Among 12 crystals that contain oxygen, we want the one whose Fermi velocity lies within 0.100 ×10⁵ m/s of 3.004 ×10⁵ m/s. We calculate the Fermi velocity for one candidate at a time with RPBE, using GPAW. The structures used here were first relaxed with PBEsol. The tabulated values were then calculated on those fixed structures.

For each candidate the mean atomic mass is known in advance. The values are as follows.

```
candidate  structure  mean atomic mass (u)
YAgTeO          P3m1                 85.09
NaNiO2          R-3m                 28.42
Zr2NO           R-3m                 53.11
CsGaSeO         Pmm2                 74.40
Ti2SnO          Cmmm                 57.61
AgO         P4_2/mmc                 61.93
Ti2GeO          Cmmm                 46.09
CuO         P4_2/mmc                 39.77
InAgTeO         P3m1                 91.57
VCuSeO          Pmm2                 52.36
Ag2O       CdI2 type                 77.25
NaRhO2          R-3m                 39.47
```

We rely on a trend seen earlier for crystals that contain oxygen: where the mean atomic mass is higher, the Fermi velocity is mostly higher as well. This helps decide which candidate comes next.

Starting with Ti2SnO, we obtain 3.814 ×10⁵ m/s.

That is above the target, so the next candidate should have a lower mean atomic mass: Ti2GeO, whose mean atomic mass is 46.09 u. It gives 3.467 ×10⁵ m/s.

The last two results, joined by a straight line, indicate a mean atomic mass of about 30.72 u. The next candidate is therefore NaNiO2, whose mean atomic mass of 28.42 u is closest, and the calculation gives 1.345 ×10⁵ m/s.

According to a straight line through the two most recent results, the target corresponds to a mean atomic mass of about 42.23 u. The candidate closest to this value is CuO, with 39.77 u, and it produces 2.941 ×10⁵ m/s.

This crystal falls within the tolerance of the target, so the search ends with it.